## TiTaWMo (Cmm2): choosing the biaxial strain in the (010) plane to obtain a given density

We seek the biaxial strain in the (010) plane at which TiTaWMo (Cmm2) attains a density of 13.37 g/cm³, within 0.02 g/cm³, using LDA calculations in VASP 6.6.1. Calculations are, however, available only at -1.6, -0.8, 0, +0.8 and +1.6 %, so the answer must be drawn from these settings alone.

A first calculation at 0 % produces 13.47 g/cm³. +0.8 % is the setting taken next. The reasoning is straightforward: the value is at present too high, and stretching a crystal usually lowers its density. At +0.8 % the calculation gives 13.37 g/cm³. As this is within the tolerance of the target, the search is complete, having required two runs in all.